## Volume per atom of Nb3WO8 (Cmmm) as a function of biaxial strain in the (100) plane

For Nb3WO8 (Cmmm), the volume per atom is to be brought to 11.657 Å³ within 0.020 Å³ by choosing the biaxial strain in the (100) plane. Runs use r2SCAN in VASP. Runs are possible only at -0.75, 0, +0.75 and +1.5 %.

The first run, at -0.75 %, gives 11.501 Å³. So far the result is too low. It is known that stretching a crystal usually gives it more volume. The search therefore moves to +0.75 %, which gives 11.789 Å³. On a linear estimate the target lies at about +0.06 %. The nearest setting that can be used is 0 %. It gives 11.646 Å³. That meets the target of 11.657 Å³ within the tolerance, so no further runs are needed.